This page records a search for the biaxial strain in the (111) plane that gives LaZn (CsCl type) a maximum zone-centre phonon frequency without LO shift of 119.64 cm⁻¹, within 1.00 cm⁻¹. All runs were made with PBE in VASP 6.6.1. No settings other than -3, -2, -1 and 0 % are accessible for the runs.

The search is started at 0 %, where 113.01 cm⁻¹ results. Too low a value was returned by the first run, made at an extreme setting. This left settings on a single side, of which -2 % was taken next. It gave 126.29 cm⁻¹.

The linear estimate from the last two runs is about -1.0 %. At -1 %, the closest setting available, 119.54 cm⁻¹ is obtained. This result is accepted, as it falls within the tolerance of the target. The search required three runs.